## Identifying a crystal with the required bulk modulus from among crystals of three elements

This memo sets out a search among 10 crystals of three elements for a bulk modulus of 208.7 GPa within 4.0 GPa, calculating one candidate at a time with MACE-MPA-0 in MACE. For each candidate, the volume per atom from previous calculations is tabulated below.

| candidate | volume per atom (Å³) |
|---|---|
| Fe3CoNi8 (P2/m) | 11.181 |
| ZnHgS2 (P-6m2) | 23.471 |
| VCrB4 (Pmma) | 7.682 |
| Al4Ni3Pt (Cmmm) | 12.679 |
| Ta4CBr (P4mm) | 17.004 |
| TaPdSi (P-62m) | 14.952 |
| NiCu2Ir (Pmm2) | 12.443 |
| Ti3PdSi4 (Pm) | 14.761 |
| AlGa8Ni6 (R-3) | 14.137 |
| MnGa2O4 (spinel) | 11.329 |

Among crystals of three elements, a larger volume per atom has generally gone with a lower bulk modulus in earlier results, and the search is steered accordingly. AlGa8Ni6 was calculated first and gives 125.8 GPa. The value falls short of the target. We therefore moved to VCrB4, whose volume per atom is smaller at 7.682 Å³, and obtained 279.6 GPa. The last two results, joined by a straight line, point to a volume per atom of about 10.658 Å³. Fe3CoNi8, with 11.181 Å³, is the closest remaining candidate and gives 205.8 GPa. This is the crystal sought, and the search ends after three runs.